### Which of the crystals that contain molybdenum has the wanted minimum direct gap

Here 10 crystals that contain molybdenum are searched for a minimum direct gap of 1.66 eV, within 0.08 eV. r2SCAN+D3(BJ) runs in the unnamed plane-wave code take them one after another.

Candidates and their volume per atom, from earlier calculations:

```
candidate	volume per atom (Å³)
MoSeS (P-6m2)	19.126
Ba3MoO6 (C2/m)	16.695
WMo3S8 (Pmm2)	17.917
WMoTe2Se2 (P-6m2)	22.833
CdMoTeO6 (P-42_1m)	13.880
WMoTe2Se2 (P3m1)	22.888
MgMoN2 (P6_3/mmc)	9.530
MoSeS (Pnma)	19.315
MoSeS (R3m)	19.032
NbReMoS6 (Cm)	18.111
```

For crystals that contain molybdenum, a larger volume per atom has mostly come with a smaller minimum direct gap in earlier results, and the choice uses this. Ba3MoO6 comes first, with a minimum direct gap of 2.77 eV. Too high. A crystal with a larger volume per atom comes next: WMoTe2Se2 (P-6m2), at 22.833 Å³. It gives 0.39 eV. A straight line through the last two results puts the target at a volume per atom of about 19.558 Å³. Closest among those left is MoSeS (Pnma) (19.315 Å³), which gives 1.50 eV. Linear estimate from the last two results: a volume per atom near 18.808 Å³. Of the remaining candidates, MoSeS (R3m), at 19.032 Å³, comes nearest. Result: 1.69 eV. Done in four runs: this crystal is the one that was looked for.